# The share of Ge replaced by Sn that gives Ni2Pd4Ge3 (Amm2) a chosen formation energy

The target is a formation energy of -0.47 eV/atom for Ni2Pd4Ge3 (Amm2), within 0.01 eV/atom. The setting to vary is share of Ge replaced by Sn. Each run uses PBEsol in VASP 6.6.1. The settings at which a calculation may be performed are restricted to 0, 33.3, 66.7 and 100 %.

The search begins at 66.7 %. There the value is -0.41 eV/atom. The value is too high. With one run, the direction is open. A second run at 33.3 % yields -0.48 eV/atom. At 33.3 % the value is -0.48 eV/atom. That is within the tolerance. The search is done after two runs.